# SrCa5Li3Pt3 (Cm): the pressure required for a given mean nearest-neighbour distance

The question was at which pressure the mean nearest-neighbour distance of SrCa5Li3Pt3 (Cm) reaches 2.7068 Å, within 0.0020 Å. It was answered by calculations with PBEsol in the unnamed plane-wave code. No runs can be made at settings other than 0, 0.5, 1 and 2 GPa.

At 0 GPa, the first run gave 2.7453 Å. So far the value is too high. The next setting, 0.5 GPa, was picked on the side indicated by the fact that pressure usually brings the atoms closer together, and it gave 2.7350 Å. From a straight line through the last two runs, the target is expected at about 1.87 GPa. The closest available setting is 2 GPa, and it gave 2.7060 Å. At 2 GPa, the value of 2.7060 Å meets the target. The search took three runs.

All runs described above are listed below in the order in which they were made.

| pressure (GPa) | mean nearest-neighbour distance (Å) |
|---|---|
| 0 | 2.7453 |
| 0.5 | 2.7350 |
| 2 | 2.7060 |